The aim is to find the biaxial strain in the (0001) plane at which InSb (wurtzite) has a maximum zone-centre phonon frequency without LO shift of 185.6 cm⁻¹, within 0.8 cm⁻¹. Method: AM05 in SIESTA 5.4.2. Calculations can be done at -2, -1, 0, +1 and +2 % and at no other setting.

A run at 0 % yields 179.3 cm⁻¹. The result is too low, and a single run cannot tell which way to move. At -2 % it is 185.1 cm⁻¹. That result is close enough to 185.6 cm⁻¹. The search stops after two runs.